Calculations with optB88-vdW (CP2K) were run on one candidate after the other to find which of 9 crystals that contain tungsten has an effective electron mass of 0.46 mₑ, with a tolerance of 0.01 mₑ. Structural relaxation had been carried out separately with PBE+D3(BJ), prior to the calculations reported here.

The band gap of each candidate, known from earlier calculations, is listed in the following table.

```json
[
  {"candidate": "W2TeSe3", "structure": "Pmm2", "band gap (eV)": 0.816},
  {"candidate": "W2TeS3", "structure": "Imm2", "band gap (eV)": 0.374},
  {"candidate": "WMo3S8", "structure": "P-6m2", "band gap (eV)": 0.777},
  {"candidate": "W2TeSe3", "structure": "P2_1/m", "band gap (eV)": 0.706},
  {"candidate": "WMoS4", "structure": "P-6m2", "band gap (eV)": 0.809},
  {"candidate": "WMoS4", "structure": "Pmma", "band gap (eV)": 0.762},
  {"candidate": "WMoTe2Se2", "structure": "P3m1", "band gap (eV)": 0.663},
  {"candidate": "W2Te3Se", "structure": "P-6m2", "band gap (eV)": 0.401},
  {"candidate": "W4Te3S5", "structure": "Cm", "band gap (eV)": 0.676}
]
```

Since, for crystals that contain tungsten, a larger band gap has mostly been found together with a larger effective electron mass, this trend served as a guide for the choice. For W2TeSe3 (P2_1/m), the first candidate, the result is 0.58 mₑ. Too high. A crystal with a smaller band gap is chosen, W2Te3Se (0.401 eV), and gives 0.46 mₑ. Hence this crystal is the one being looked for, and no further candidates need to be examined.